### Cu (fcc): finding the strain along [111] under uniaxial stress that gives the wanted density

This entry records a search over strain along [111] under uniaxial stress for Cu (fcc). The target is a density of 9.168 g/cm³, within 0.007 g/cm³, and each run is a PBE+D3 calculation in VASP. The available runs cover 0, +1, +2 and +3 % and nothing in between.

The run at +2 % comes out at 9.217 g/cm³. At this point the value was too high, and it is known that stretching a crystal usually lowers its density. Following that, I tried +3 %, which gave 9.167 g/cm³. This result meets the target within the tolerance, and two runs were enough. An interpolation between the runs puts exactly 9.168 g/cm³ at about +2.98 %.